Using UPET with PET-MAD-S 1.6, a series of runs for Ga2O3 (R-3c) was made to locate the biaxial strain in the (0001) plane that gives an in-plane stress of -11.541 GPa to within 2.000 GPa. At -3, -1.5, +1.5 and +3 %, and at no other setting, runs could be performed.

The first run, at -1.5 %, gives -7.631 GPa. Given that more stretching needs more tensile stress, and that the value so far is too high, the next setting is -3 %. It gives -15.727 GPa. For the neighbouring settings -3 % and -1.5 %, the results lie on either side of -11.541 GPa, yet neither is close enough. The search therefore ends without a match. The nearest result, -7.631 GPa, belongs to -1.5 %, and a linear estimate puts the target at about -2.2 %.